Task: among 12 crystals that contain bismuth, find one whose Fermi velocity is 10.068 ×10⁵ m/s, within 0.300 ×10⁵ m/s. The Fermi velocity comes from LDA calculations in CP2K, done one at a time.

The candidates and their known mean atomic masses are as follows.

```
candidate,mean atomic mass (u)
BiI (rock salt),167.94
GaBiN2 (P-4m2),76.68
HgPbBi2 (P4/mmm),206.44
CuBiTe2 (R-3m),131.93
PbBi (WC type),208.09
Mn2BiAs (P-6m2),98.44
InBBi2 (R3m),135.90
NiBi (NiAs type),133.84
MgAgBi (half-Heusler),113.72
InBi (P4/mmm),161.90
CuBiTe2 (R3m),131.93
CdSiBi2 (P3m1),139.61
```

The search relies on a trend seen in earlier results for crystals that contain bismuth. Those with a higher mean atomic mass mostly have a higher Fermi velocity.

The first calculation, for BiI, gives 11.189 ×10⁵ m/s. Too high. The search moves to a lower mean atomic mass and takes InBi (161.90 u). Its result is 9.994 ×10⁵ m/s. This is the crystal the search was aiming for.